The question here is at which shear strain between [001] and [100] the band gap of GePbSeS (Pmn2_1) reaches 0.391 eV, within 0.004 eV. We answer it with calculations using PBE in VASP. All crystal structures were first relaxed with PBEsol, and the calculations were then done on those structures. Calculations are available only at the following settings: 0, +1.5, +3 and +4.5 %.

We start at 0 %, which gives 0.378 eV. The first run was made at an extreme setting, and the result was below the target. Only one side of the range is left to try. With +3 % the value is 0.424 eV. A straight line through the two latest points meets the target at roughly +0.8 %, so the next run is at the nearest available setting, +1.5 %. It yields 0.392 eV. This is within the tolerance, so the search stops here.